We search 10 crystals that contain zinc for an effective electron mass of 0.13 mₑ within 0.03 mₑ, running PBEsol in VASP for one candidate after another. The table lists the minimum direct gap of each candidate, taken from earlier calculations.

| candidate | minimum direct gap (eV) |
|---|---|
| ZnCd4Te5 (Cm) | 0.706 |
| Mg2ZnO3 (I4/mmm) | 3.318 |
| LiZnPTe4 (I-4) | 1.067 |
| Zn3Cd2Te4Se (R3m) | 0.519 |
| ZnCd5TeSe5 (Cm) | 0.373 |
| ZnBeHgTe3 (P3m1) | 0.502 |
| ZnHgSiSe2S2 (P-4) | 1.388 |
| LiNbZnO4 (P4_122) | 3.004 |
| CsZnAs3O6 (R3) | 2.958 |
| ZnO (rock salt) | 2.216 |

The choice of candidate follows a trend seen in earlier results for crystals that contain zinc: a larger minimum direct gap mostly comes with a larger effective electron mass.

First, CsZnAs3O6 is calculated, giving an effective electron mass of 0.89 mₑ. Above the target, so the search turns to a smaller minimum direct gap. ZnCd5TeSe5, at 0.373 eV, yields 0.05 mₑ. A linear estimate from the last two results points to a minimum direct gap near 0.619 eV. The closest remaining candidate is ZnCd4Te5, at 0.706 eV, with a result of 0.06 mₑ. Since the value is too low, we choose LiZnPTe4, whose minimum direct gap is larger at 1.067 eV. The result is 0.67 mₑ. No untried candidate has a minimum direct gap between 0.706 eV and 1.067 eV, which is where the results and the search rule place the wanted crystal. The search therefore stops after four runs. Of all results, the one for ZnCd4Te5 came closest, at 0.06 mₑ.